**Which strain along [110] under uniaxial stress gives ZrSiTe (P4/nmm) the required volume per atom**

PBE+D3(BJ) calculations in GPAW locate the strain along [110] under uniaxial stress that gives ZrSiTe (P4/nmm) a volume per atom of 20.40 Å³, within 0.01 Å³. We can run calculations only at -3, -2, -1 and 0 %.

A first calculation at 0 % returns 20.55 Å³. The current result is too high, and stretching a crystal usually gives it more volume. The search therefore tries -1 % next and obtains 20.47 Å³. A linear estimate from the last two results points to roughly -1.9 %, so the next run goes to -2 %, the closest available setting, and returns 20.40 Å³. This lies within the tolerance around the target of 20.40 Å³, so the search stops after three runs.